Using rVV10 in the unnamed code, I looked for the share of Sb replaced by Bi at which the density of Sb2TeSe2 (R3m) equals 5.8 g/cm³ to within 0.1 g/cm³. Only the following settings could be computed: 0, 25, 50, 75 and 100 %.

At 75 %, the result is 7.0 g/cm³. That is too high, and one run does not tell me which way to go, so I tried 50 % next. It gives 6.6 g/cm³.

Fitting a straight line to the last two runs points to about 0 %. The nearest setting, 0 %, gives 5.8 g/cm³. That is close enough to the target of 5.8 g/cm³, so the search ends after three runs.